This search varies the thickness of a film with (110) faces for InP (zinc blende). The target ionisation energy is 5.193 eV, within 0.006 eV. Each run is a calculation with PBEsol in GPAW 26.7.0. Calculations can be done at 4.2, 8.3, 12.5 and 16.6 Å and at no other setting.

First run at 16.6 Å. Result: 5.175 eV. The first run used a setting at one end of the range. Its value was too low. Only settings on one side remain. The next run uses 12.5 Å. It gives 5.191 eV. The target 5.193 eV is met within the tolerance. The search ends here.